### The share of As replaced by Sb at which AlInAsP (R3m) reaches the band gap I was after

My question here is simple: what share of As replaced by Sb brings the band gap of AlInAsP (R3m) to 0.334 eV, give or take 0.040 eV? To find out, I ran PBE calculations in the unnamed code. I could only run the calculations at 0, 25, 50 and 75 %, so the answer has to come from those settings.

I started at 75 % and got 0.213 eV. Because I had started at an extreme setting and fallen short, there was only one direction left to go. I moved to 25 % and obtained 0.683 eV. The target falls somewhere between 25 % and 75 %. At 50 %, between the two, I get 0.338 eV. That meets the target: at 50 %, the value is 0.338 eV, after three runs in total.